Here the question is which of 10 crystals of two elements gives a bulk modulus of 130.76 GPa. A deviation of 4.00 GPa is allowed. The bulk modulus is calculated candidate by candidate, using LDA in SIESTA 5.4.2.

Each candidate's volume per atom comes from an earlier calculation. The table gathers these values.

| candidate | volume per atom (Å³) |
|---|---|
| MgSe (rock salt) | 20.00 |
| PtTe2 (CdI2 type) | 24.11 |
| ScRh (CsCl type) | 15.75 |
| SnSe (NiAs type) | 26.61 |
| RuSe2 (P6_3/mmc) | 19.21 |
| BaF2 (fluorite) | 18.60 |
| BeAu (R-3m) | 12.81 |
| Ga2Pd (antifluorite) | 16.75 |
| Hf3N4 (I-43d) | 14.78 |
| AlPt (CsCl type) | 14.12 |

Earlier results for crystals of two elements show a trend. Those with a larger volume per atom mostly have a lower bulk modulus. This guides the choice.

1. The first candidate is SnSe. Its bulk modulus comes out at 53.14 GPa.
2. The value falls short. So the search moves to a smaller volume per atom. Next is MgSe, with 20.00 Å³. It yields 67.64 GPa.
3. The value is too low. The next crystal, Hf3N4, has a smaller volume per atom: 14.78 Å³. It gives 130.49 GPa.

This is the crystal we were looking for.